Calculations with MACE-MPA-0 in MACE were made, one candidate at a time, to find which of 10 crystals of three elements had a shear modulus of 63.8 GPa within 6.0 GPa.

Values of the mean nearest-neighbour distance from earlier calculations are given below for all candidates.

```
candidate	mean nearest-neighbour distance (Å)
LaIn2Sn (P4/mmm)	3.34
HgGeSb2 (R3m)	2.73
Si3GeC4 (Pm-3m)	2.09
Si2N2O (Cmc2_1)	1.68
LiIn4Cu (I422)	2.85
Sb3As5Te6 (Pm)	2.84
ReMoB2 (I-4m2)	2.09
HfTaN (Pmn2_1)	2.20
ScSb5O12 (R-3m)	2.02
CaMgS2 (R-3m)	2.70
```

Among crystals of three elements, earlier results had shown that the shear modulus was mostly lower where the mean nearest-neighbour distance was larger. The candidates were picked with this in mind.

ReMoB2 came first and gave a shear modulus of 162.6 GPa. Since the value exceeded the target, LiIn4Cu, with its larger mean nearest-neighbour distance of 2.85 Å, was taken next, giving 10.6 GPa. From the last two results, a linear estimate placed the target near a mean nearest-neighbour distance of 2.58 Å. The candidate closest to this, CaMgS2 with 2.70 Å, gave 42.1 GPa. The value was below the target. A smaller mean nearest-neighbour distance was needed, and HfTaN, at 2.20 Å, gave 96.7 GPa. No untried candidate was found with a mean nearest-neighbour distance between 2.20 Å and 2.70 Å, the range in which the results and the search rule placed the wanted crystal. The nearest value recorded was 42.1 GPa, for CaMgS2. The search was closed at that point.